**Choice of a crystal among crystals that contain aluminium by minimum direct gap**

Among 13 crystals that contain aluminium, which one reaches a minimum direct gap of 1.45 eV within 0.09 eV? PBEsol calculations in Quantum ESPRESSO 7.5 test one candidate at a time. Known values of the mean atomic mass for all candidates:

| candidate | structure | mean atomic mass (u) |
|---|---|---|
| ScAl2Ga3N6 | P31m | 32.7 |
| AlGa2In3P6 | Pm | 58.1 |
| YAl2Ga4InN8 | Pm | 40.5 |
| La2YAlO6 | P4/mmm | 49.0 |
| ScAlN2 | P4/mmm | 25.0 |
| AlGa3TlP5 | R3m | 59.5 |
| YScAlN3 | C2/m | 33.8 |
| SrTiAl2O6 | R32 | 28.5 |
| AlB3N4 | P-4m2 | 14.4 |
| Ga3AlN4 | R-3m | 36.5 |
| AlBPN | Pmc2_1 | 20.7 |
| Al3GaInSb5 | Imm2 | 87.4 |
| Al5In2Sb5P2 | Cm | 73.9 |

Among crystals that contain aluminium, a higher mean atomic mass has mostly gone with a smaller minimum direct gap in earlier results, and the search uses this as a guide.

For the first candidate, SrTiAl2O6, the minimum direct gap comes out as 2.01 eV. The result is too high. A crystal with a higher mean atomic mass follows, Ga3AlN4 at 36.5 u, and gives 1.59 eV. A linear estimate from the last two results points to a mean atomic mass of about 39.2 u. The closest remaining candidate is YAl2Ga4InN8, at 40.5 u, which gives 1.46 eV. The result lies within the tolerance, so this crystal is the one sought. The search took three runs.